Search for a target density among crystals of two elements

Which of 10 crystals of two elements has a density of 6.7 g/cm³, within 0.2 g/cm³? The density is calculated for one candidate at a time with RPBE+D3 in VASP 6.6.1.

Known values of mean atomic mass for the candidates are as follows.

```
candidate             mean atomic mass (u)
Al2O3 (R-3)                          20.39
ZnS (wurtzite)                       48.72
TaF3 (ReO3 type)                     59.49
Eu2O3 (P-3m1)                        70.38
In2Au (antifluorite)                142.20
GaF (P4/mmm)                         44.36
PbSe (rock salt)                    143.09
MoTe2 (P6_3/mmc)                    117.05
PtS2 (CdI2 type)                     86.40
TlBi2 (P6/mmm)                      207.45
```

In earlier results for crystals of two elements, those with a higher mean atomic mass mostly showed a higher density. Candidates are chosen with this in mind.

Eu2O3 is taken first and gives 7.9 g/cm³. Too high, so the search turns to a lower mean atomic mass, choosing ZnS (48.72 u), which gives 4.1 g/cm³. A straight line through the last two results puts the target at a mean atomic mass of about 63.54 u. Of those left, TaF3 comes nearest (59.49 u) and gives 5.6 g/cm³. No untried candidate has a mean atomic mass between 59.49 u and 70.38 u, the interval in which the sought crystal is expected to lie according to the results so far and the rule guiding the search. The search therefore closed with TaF3 as the closest case, at 5.6 g/cm³.